### Which share of S replaced by Te gives GeS (single layer) the wanted ionisation energy

This search looks for the share of S replaced by Te that gives GeS (single layer) an ionisation energy of 4.631 eV, within 0.050 eV. Each run is a calculation with SCAN in GPAW. The geometries used here were relaxed in advance with PBE. Runs were possible at a fixed set of values, namely 0, 25, 50, 75 and 100 %.

We start at 0 %. The result is 5.372 eV. Starting at one end of the range gave a value above the target. The search can now only go in one direction. It continues with 50 %. The result there is 4.461 eV. The runs at 0 % and 50 % bracket the target. A run at 25 %, in between, gives 4.612 eV. That counts as a match for 4.631 eV. The search stops after three runs.